Screening of crystals of two elements for a target minimum optical phonon frequency

The task was to find which of 15 crystals of two elements has a minimum optical phonon frequency of 134.98 cm⁻¹, within 5.00 cm⁻¹. The minimum optical phonon frequency was calculated for one candidate at a time with r2SCAN in the unnamed plane-wave code. The table below records the bulk modulus of each candidate, as obtained in earlier calculations.

| candidate | structure | bulk modulus (GPa) |
|---|---|---|
| Cu3Pt | Cu3Au type | 189.98 |
| Al3Rh | Cu3Au type | 152.78 |
| TaPt3 | Cu3Au type | 282.03 |
| Sc2Ge | P6_3/mmc | 85.81 |
| AlAg | P-3m1 | 99.15 |
| HfZn3 | Fm-3m | 111.15 |
| LaAl2 | cubic Laves | 70.52 |
| HfSe2 | P2_1/c | 64.31 |
| ZnIn2 | fluorite | 49.95 |
| NaIn2 | P6_3/mmc | 31.78 |
| PdGe | NiAs type | 135.60 |
| InSb | wurtzite | 42.06 |
| Ga2Pt | antifluorite | 133.69 |
| AgMo3 | Cu3Au type | 235.68 |
| Ga2Ru | Fddd | 179.47 |

Earlier results for crystals of two elements showed that those with a higher bulk modulus mostly had a higher minimum optical phonon frequency. This trend was used to choose the next candidate. The initial candidate, LaAl2, yielded a minimum optical phonon frequency of 107.79 cm⁻¹. With the result too low, the search moved to a higher bulk modulus: Ga2Pt (133.69 GPa), which gave 164.66 cm⁻¹. Drawing a straight line through the last two points gave a bulk modulus of about 100.72 GPa. AlAg, with 99.15 GPa, was nearest among those left and yielded 54.97 cm⁻¹. The value was below the target. HfZn3 followed, with a higher bulk modulus of 111.15 GPa, and yielded 131.62 cm⁻¹. This crystal satisfied the criterion, and the search was closed.